### Which of the crystals that contain chlorine has the volume per atom we want?

Which of these 10 crystals that contain chlorine has a volume per atom of 29.0 Å³, within 0.4 Å³? We calculate the volume per atom for one candidate at a time, using PBE+D3(BJ) in GPAW. The table below lists the mean atomic mass of each candidate, which we already know.

<table>
<tr><th>candidate</th><th>structure</th><th>mean atomic mass (u)</th></tr>
<tr><td>ScNbP2Cl2</td><td>Pm</td><td>45.12</td></tr>
<tr><td>AgBiAsCl</td><td>R3m</td><td>106.81</td></tr>
<tr><td>TaBiCl8</td><td>P2</td><td>67.35</td></tr>
<tr><td>NbPCl</td><td>P3m1</td><td>53.11</td></tr>
<tr><td>VAsCl</td><td>P3m1</td><td>53.77</td></tr>
<tr><td>AgSbI2Cl2</td><td>P3m1</td><td>92.39</td></tr>
<tr><td>ZnCl2</td><td>P4_2/nmc</td><td>45.43</td></tr>
<tr><td>GaCuBr2Cl2</td><td>Cm</td><td>60.66</td></tr>
<tr><td>CuAsCl4</td><td>C2/m</td><td>46.71</td></tr>
<tr><td>CdCl2</td><td>R-3m</td><td>61.10</td></tr>
</table>

We can use a trend seen in earlier results for crystals that contain chlorine. Those with a higher mean atomic mass mostly have a larger volume per atom, which tells us where to look.

First we calculate CuAsCl4 and get a volume per atom of 22.8 Å³. Since the result is too low, the next candidate should have a higher mean atomic mass. We take AgSbI2Cl2 (92.39 u) and get 28.8 Å³. We have found our crystal, so the search is finished.